The question is which biaxial strain in the (100) plane brings the band gap of ZnCdSi2As4 (I-4) to 1.71 eV, within 0.01 eV. Calculations with HSE06 in the unnamed plane-wave code answer it. The set of possible settings is limited to -1, 0, +1 and +2 %.

Starting at +1 % yields 1.60 eV.

Too low. A probe at −1 % is needed to find the direction. It yields 1.71 eV. This is within the tolerance. The search ends.